## Matching a prescribed effective hole mass within crystals that contain titanium

Calculations with PBE+D3(BJ) in GPAW 26.7.0, carried out for one candidate at a time, are used to find which of 11 crystals that contain titanium has an effective hole mass of 3.76 mₑ within 0.05 mₑ. The table below lists the band gap of each candidate, taken from earlier calculations.

```
candidate    structure  band gap (eV)
TiPbI3Cl3           P3          1.183
Hf2TiS6           C2/m          0.301
ZrTiI2N2          Pmm2          0.424
Hf2TiSnS8           Cm          0.329
TiSnI8              P2          0.461
ZrTi3N4Cl4        Cmm2          0.835
TiPbI6              R3          0.847
HfTiI8              P2          1.005
HfTi3N4Cl4        Cmm2          0.823
HfTiGe2O8         Pmm2          2.055
Ti3Br4Cl2F6       C2/m          0.715
```

The choice of candidates rests on a trend seen in earlier results for crystals that contain titanium, where a larger band gap mostly comes with a larger effective hole mass. For the first candidate, Hf2TiS6, the calculation gives 0.56 mₑ. A result below the target calls for a crystal with a larger band gap. The next candidate, HfTiGe2O8 (2.055 eV), gives 3.78 mₑ. This crystal thus meets the target of 3.76 mₑ within the tolerance and ends the search after two runs.